Here we search for the shear strain between [1-100] and [0001] that brings the band gap of GaN (wurtzite) to 1.873 eV within 0.006 eV, using PBEsol in VASP 6.6.1. The available settings are 0, +1.5, +3 and +4.5 %, and no others can be used for a run.

We start at 0 % and obtain 1.901 eV.

The first run used a setting at one end of the range, and its value came out too high. That leaves only settings on one side, so the next run uses +1.5 %, which gives 1.873 eV. This matches the target of 1.873 eV within the tolerance, so the search stops after two runs.